## Biaxial strain in the (0001) plane as a means to set the volume per atom of AlGaBiSb (P3m1)

The target is a volume per atom of 30.63 Å³ ± 0.07 Å³ for AlGaBiSb (P3m1). The required biaxial strain in the (0001) plane is found from WC runs in GPAW. Calculations are available only at -1.5, -0.75, 0, +0.75 and +1.5 %.

At 0 %, the result is 30.23 Å³. With the value too low, the next step follows from physics: stretching a crystal usually gives it more volume. Hence +1.5 %, giving 30.94 Å³. The last two results, joined by a straight line, meet the target near +0.85 %. At +0.75 %, the closest available setting, the value is 30.59 Å³. This is within tolerance, and the search ends.